### Lattice parameter a of Zn2Al2O5 (P6_3/mmc) as a function of pressure

This search uses PBEsol+D3(BJ) in SIESTA to find out at which pressure the lattice parameter a of Zn2Al2O5 (P6_3/mmc) comes to 3.026 Å, within 0.003 Å. For this, the options are 0, 4, 8 and 12 GPa, with nothing outside that list.

The first run, at 0 GPa, gives 3.087 Å. 8 GPa comes next, because the value is too high and pressure usually shortens the lattice parameters. This run gives 3.043 Å. Using a straight line through the two latest runs, the estimate is about 11.1 GPa. The nearest setting available is 12 GPa. Result: 3.025 Å. That falls within tolerance, which finishes the search in three runs.